# Finding the biaxial strain in the (001) plane that gives AlNi3 (Cu3Au type) a target volume per atom

This workflow looks for the biaxial strain in the (001) plane that brings the volume per atom of AlNi3 (Cu3Au type) to 10.77 Å³, with a tolerance of 0.02 Å³. The calculations use r2SCAN in VASP. Runs are available only at the following settings: -2, -1, 0, +1 and +2 %.

The starting point is 0 %, and the result there is 10.96 Å³. A result that is too high can be corrected with a known relation, namely that stretching a crystal usually gives it more volume. Following it, the search continues at -1 %, which gives 10.87 Å³. A linear estimate from the last two results places the target near -2.1 %. The next run is therefore at -2 %, the closest setting available, and it gives 10.77 Å³. That is close enough to the target of 10.77 Å³, and the search stops after three runs.